To find the thickness of a film with (010) faces that brings the ionisation energy of AlGa3As2P2 (Cm) to 5.595 eV (within 0.020 eV), I ran a series of HSE06@PBE calculations with GPAW. Before these calculations, the structures had been relaxed with a different method, PBEsol. You can't pick an arbitrary value here. Runs are possible only at 3.9, 5.9, 7.9 and 9.8 Å.

Starting at 5.9 Å, the run gives 5.658 eV.

Too high, but a single run doesn't show the trend. A second run at 9.8 Å gives 5.605 eV. That meets the target within the tolerance, and the search ends here.